This section looks for a crystal among 13 crystals of space group Fd-3m whose formation energy is −0.709 eV/atom, give or take 0.090 eV/atom. Candidates are calculated one by one with PBE in GPAW.

The mean nearest-neighbour distance of every candidate is already known from earlier calculations. The table below collects these values.

```
candidate,mean nearest-neighbour distance (Å)
LiGa,2.724
NaBiSe2,2.998
MgAl,3.019
LiZn,2.673
PdPt,2.793
Ta2Zn2O7,2.041
NaAg,3.047
MnO2,1.929
KRu2S6,2.455
InTl,3.444
TiVC2,2.112
CsW2O6,2.094
NaIn,3.219
```

Among crystals of space group Fd-3m, earlier results indicate that the mean nearest-neighbour distance and the formation energy tend to rise together. This is used to guide the choice.

1. Starting with Ta2Zn2O7, the calculation gives −2.131 eV/atom.
2. Since the result is below the target, the next candidate should have a larger mean nearest-neighbour distance. We pick NaBiSe2 (2.998 Å), which gives −0.734 eV/atom.

It therefore matches the target of −0.709 eV/atom, and the search is complete.